## Finding the biaxial strain in the (0001) plane that gives AlInO3 (R3m) a chosen volume per atom

We want the biaxial strain in the (0001) plane at which AlInO3 (R3m) has a volume per atom of 10.600 Å³, with a tolerance of 0.030 Å³. Each run is a PBEsol calculation in ABINIT. For this question, the set of allowed settings is fixed: -2.4, -1.2, 0, +1.2 and +2.4 %.

At −1.2 %, the first run gives 10.750 Å³. The next run uses −2.4 % and gives 10.589 Å³. This choice follows from two facts: the value so far is too high, and stretching a crystal usually gives it more volume. No further runs are needed, because this value is within the tolerance. In total, the search took two runs.